# Matching a target elastic constant C33 within crystals of space group P4/mmm

Which of 11 crystals of space group P4/mmm has an elastic constant C33 of 127 GPa, within 20 GPa? I calculate the elastic constant C33 one candidate at a time with AM05 in VASP 6.6.1.

Earlier calculations give the mean nearest-neighbour distance of each candidate:

| candidate | mean nearest-neighbour distance (Å) |
|---|---|
| In2Ir | 2.782 |
| HfNbC2 | 2.250 |
| Sr2TiPbO6 | 2.149 |
| SrMgO2 | 2.399 |
| SrMgS2 | 2.836 |
| SrMgTe2 | 3.173 |
| HfTaC2 | 2.246 |
| TaVC2 | 2.146 |
| In2Pd | 2.805 |
| ScH2F | 1.961 |
| Mg2ZrTiO6 | 2.104 |

Within crystals of space group P4/mmm, earlier results link a larger mean nearest-neighbour distance to a lower elastic constant C33 in most cases. I let this steer the search.

Starting with HfNbC2, I obtain 673 GPa. That is too high, so I turn to a crystal with a larger mean nearest-neighbour distance: SrMgTe2, at 3.173 Å. It gives 85 GPa. The result is below the target. Next is In2Pd, whose mean nearest-neighbour distance is smaller at 2.805 Å. It gives 157 GPa. Fitting a straight line to the last two results gives a mean nearest-neighbour distance of about 2.958 Å. The nearest candidate left is SrMgS2, at 2.836 Å, which gives 129 GPa. This is the crystal I was looking for, so the search ends here.